We want to find the biaxial strain in the (001) plane at which NiPtGe2 (P2_1/m) has a density of 10.81 g/cm³, within 0.01 g/cm³. The runs are done with PBE in SIESTA 5.4.2. Keep in mind that calculations are available only at -1, -0.5, 0, +0.5 and +1 %, so the answer has to be one of these settings.

We start at 0 % and obtain 10.71 g/cm³. So far the result is too low. Recall that stretching a crystal usually lowers its density. Following that, we try -0.5 % next and obtain 10.76 g/cm³. Drawing a straight line through the last two results, we expect the target at about -1.00 %. The nearest setting we can use is -1 %, and it gives 10.81 g/cm³. This is within the tolerance, so the search stops here.